A value of the biaxial strain in the (100) plane is looked for at which the minimum direct gap of RbLaSn2O6 (P4/mmm) lies within 0.020 eV of 1.954 eV. The calculations are done in VASP 6.6.1 with PBEsol. Runs are restricted to a fixed set of settings, namely -0.75, 0, +0.75 and +1.5 %.

The first run is made at 0 %, and a value of 1.825 eV is obtained. This value is too low. From a single run it cannot be told in which direction to go, so a second run is made at −0.75 %. It gives 1.957 eV. The difference from the target, 1.954 eV, is now within the tolerance, so the search can be ended.